**Candidates from crystals of space group Fmmm with a required longitudinal speed of sound**

Which of 8 crystals of space group Fmmm has a longitudinal speed of sound of 5.4 km/s, within 0.1 km/s? To find out, we calculate the longitudinal speed of sound of one candidate after another with PET-OMat-S in UPET 0.3.1. The following table lists the mean nearest-neighbour distance of each candidate, taken from earlier calculations.

```
candidate    mean nearest-neighbour distance (Å)
MnCo2                                     2.4356
NbW4                                      2.7512
Mn5Fe4Co6Ni                               2.4712
Co7Ir                                     2.4760
WMo6                                      2.7369
Nb6W                                      2.8134
W4Mo3                                     2.7475
Sc2AlInN4                                 2.1938
```

Among crystals of space group Fmmm, a larger mean nearest-neighbour distance has mostly gone together with a lower longitudinal speed of sound in earlier results. The search uses this as a guide.

1. For WMo6, the first crystal calculated, the result is 6.0 km/s.
2. To bring the value down, we go to a larger mean nearest-neighbour distance. The candidate Nb6W, at 2.8134 Å, gives 4.7 km/s.
3. A straight line through the last two results places the target at a mean nearest-neighbour distance of about 2.7722 Å. The closest remaining candidate is NbW4 (2.7512 Å), which gives 5.0 km/s.
4. This is too low, so a crystal with a smaller mean nearest-neighbour distance is next: W4Mo3, whose mean nearest-neighbour distance is 2.7475 Å. It gives 5.4 km/s.

It matches the target of 5.4 km/s within the tolerance, and the search stops after four runs.